To identify a crystal with a mean nearest-neighbour distance of 1.819 Å (tolerance 0.030 Å) among 12 crystals that contain aluminium, PBE+D3(BJ) calculations were run in Quantum ESPRESSO for one candidate at a time. The table below lists the mean atomic mass, known in advance for each candidate.

| candidate | mean atomic mass (u) |
|---|---|
| AlSb (zinc blende) | 74.4 |
| Al4TeSe2S (R3m) | 53.2 |
| AlGa2B3P3N3 (P-62m) | 27.8 |
| Al2TeSe (R3m) | 65.1 |
| Al3B3As2N4 (P3m1) | 26.6 |
| Al6PN5 (P-6m2) | 21.9 |
| AlBAsN (P-6m2) | 31.7 |
| Al2TeSe2 (R-3m) | 67.9 |
| AlB7N8 (Pmm2) | 13.4 |
| Al4TeSe2S (P3m1) | 53.2 |
| Al2AsP (R-3m) | 40.0 |
| LuAl2BiO6 (Fm-3m) | 53.4 |

Earlier results for crystals that contain aluminium had shown a tendency for those with a higher mean atomic mass to have a larger mean nearest-neighbour distance as well, and the search made use of this.

The search began with AlBAsN, which gave 1.876 Å.

The result was too high, so a crystal with a lower mean atomic mass was chosen next: AlGa2B3P3N3, with a mean atomic mass of 27.8 u. It gave 1.830 Å.

The calculation for AlGa2B3P3N3 gave 1.830 Å, which met the target of 1.819 Å.